Using MACE-MPA-0 in MACE 0.3.16, I calculate the elastic constant C11 of 12 crystals that contain aluminium one at a time until one reaches 365.07 GPa within 10.00 GPa. From earlier calculations I already have the formation energy for every candidate:

| candidate | formation energy (eV/atom) |
|---|---|
| Al5Ni (P4/mmm) | -0.211 |
| Al2CoCu (P3m1) | -0.061 |
| AlGaHg2O4 (P-3m1) | -1.603 |
| Nb8Al2C3N3 (P-3m1) | -0.704 |
| HfTaAl4C5 (R3m) | -0.371 |
| Al2Ga3InP6 (P3m1) | -0.443 |
| Li4AlCu2Ag (R-3m) | -0.084 |
| LuAl3O6 (R3) | -3.263 |
| CrAl5 (P6_322) | -0.054 |
| AlB2Sb2P (P3m1) | 0.223 |
| AlInCu2O4 (P3m1) | -1.407 |
| AlGa2BAs2N2 (P3m1) | -0.249 |

In earlier results for crystals that contain aluminium, the elastic constant C11 mostly went down when the formation energy went up. This guides the search. My first run is for Li4AlCu2Ag, and the result is 85.89 GPa. Since this falls short, the next candidate should have a lower formation energy. I choose LuAl3O6, at -3.263 eV/atom, and get 368.83 GPa. This is the crystal I was looking for, so the search ends here.